Here is our question. At which strain along [001] under uniaxial stress does the transverse speed of sound of B2PN (P-4m2) reach 8.06 km/s, within 0.01 km/s? We answer it with PBEsol calculations in Quantum ESPRESSO. Only the following settings can be chosen for a run: 0, +1.5, +3 and +4.5 %.

Our starting point is +1.5 %. There the calculation gives 8.15 km/s.

The result is above the target. We do not yet know the direction to move. We try +4.5 % and get 8.06 km/s.

+4.5 % is the answer. It gives 8.06 km/s, which meets the target of 8.06 km/s. This took two runs.